The question here is at which strain along [11-20] under uniaxial stress the band gap of AlN (wurtzite) reaches 5.622 eV, within 0.009 eV. We answer it with G0W0@PBE calculations in ABINIT. For the geometry, we relied on structures that had already been relaxed with PBE. The available settings are limited to -2.25, -1.5, -0.75 and 0 %.

At 0 %, the first calculation yields 5.499 eV. The first run already used a setting at one end of the range, and its result came out too low. That leaves only the settings on one side, so the next run uses -0.75 %, which gives 5.559 eV. A linear estimate from the last two runs points to about -1.54 %. The nearest setting we can use is -1.5 %, and it gives 5.618 eV. This lies within the tolerance around the target of 5.622 eV, and the search stops after three runs.

Here is a summary of all the runs above, kept in the order in which they were carried out.

| strain (%) | band gap (eV) |
|---|---|
| 0 | 5.499 |
| -0.75 | 5.559 |
| -1.5 | 5.618 |